The aim is to find the biaxial strain in the (0001) plane at which the minimum direct gap of YAuO2 (P6_3/mmc) reaches 4.926 eV, within 0.010 eV. This is determined from GLLB-SC calculations in GPAW. The calculations use geometries relaxed earlier with PBEsol. No runs can be made at settings other than -0.5, 0, +0.5 and +1 %.

Starting at 0 %, the result is 4.778 eV.

The result lies below the target. With only one run the trend is unknown, so +1 % is tried next and gives 4.924 eV. This run is within the tolerance. No further settings are tried.